For CdIn2Te4 (I-4), the isotropic strain is sought at which the volume per atom equals 36.9 Å³ to within 0.2 Å³. The runs were made in the unnamed code with PBEsol. Calculations can be carried out only at the following settings: 0, +0.75, +1.5, +2.25 and +3 %.

A first run was made at 0 %, giving 34.5 Å³. The result so far is too low. Given that a stretched lattice has more volume per atom, the appropriate next setting is +0.75 %, and the value obtained with it is 35.3 Å³.

The linear estimate based on the last two runs is about +2.25 %. Since +2.25 % is the nearest available setting, it was chosen, giving 36.9 Å³. As the target is reached within the tolerance, the search is stopped. Three runs were made in all.